**Finding the strain along the line at right angles to a shortest lattice vector under uniaxial stress at which CaCl2 (single layer) reaches a target mean nearest-neighbour distance**

Target: a mean nearest-neighbour distance of 2.677 Å ± 0.001 Å for CaCl2 (single layer). Runs with LDA in SIESTA vary the strain along the line at right angles to a shortest lattice vector under uniaxial stress until the target is met. Runs are possible only at -3, -1.5, 0, +1.5 and +3 %.

The first try uses 0 % and yields 2.688 Å.

Because stretching a crystal usually moves its atoms apart, a value that is too high calls for a step toward −1.5 %. That run yields 2.677 Å. That is within the tolerance. The search ends after two runs.